This search aimed to find, among 8 crystals with the half-Heusler structure, one whose Young's modulus came within 4 GPa of 158 GPa. Each candidate was calculated in turn with PET-OMAD-S using UPET.

The table below lists the volume per atom of the candidates, as obtained in earlier calculations.

```
candidate  volume per atom (Å³)
HfNiGe                   16.198
MgAgBi                   24.332
YAuPb                    25.487
NbFeSb                   17.048
TaRuSb                   19.136
ScPtSb                   20.953
LiAlSi                   17.102
ZrCoAs                   16.103
```

In selecting candidates, I relied on the trend found earlier for crystals with the half-Heusler structure: those with a larger volume per atom mostly showed a lower Young's modulus.

The search began with ScPtSb, which gave 137 GPa.

The result was too low. A candidate with a smaller volume per atom was therefore chosen, TaRuSb at 19.136 Å³, and it gave 158 GPa.

With this result the crystal being looked for had been found, after two runs.